Among 14 crystals of space group Amm2, the aim is to find one whose mean nearest-neighbour distance is 2.089 Å, within 0.030 Å. Each candidate is calculated in turn with MACE-MPA-0 using MACE 0.3.16.

The candidates and their known mean atomic mass are as follows:

| candidate | mean atomic mass (u) |
|---|---|
| AlGaIn6S8 | 65.13 |
| NaZr2BiO6 | 51.04 |
| MnFe3Ni2B6 | 33.73 |
| K3TaNb2B2O12 | 34.88 |
| CsNbO3 | 54.76 |
| FeCo2Mo3B3 | 54.89 |
| MnFeNiPdPt4 | 132.03 |
| AlGa2InP4 | 50.64 |
| Si4GeC3 | 27.63 |
| NaLaPb2O6 | 67.23 |
| In2Au2SnSb | 144.01 |
| Sr2NbBiO6 | 57.31 |
| Ti3Al8Mo | 37.95 |
| LaTaCoAu | 143.94 |

For crystals of space group Amm2, earlier results suggest that the mean nearest-neighbour distance is mostly larger where the mean atomic mass is higher. The choice of candidates follows this trend. The search starts with MnFe3Ni2B6, whose mean nearest-neighbour distance comes out as 1.943 Å. Too low, so NaZr2BiO6 is tried next, with a higher mean atomic mass of 51.04 u. Its result is 2.108 Å. This crystal is the one that was looked for, so the search ends after two runs.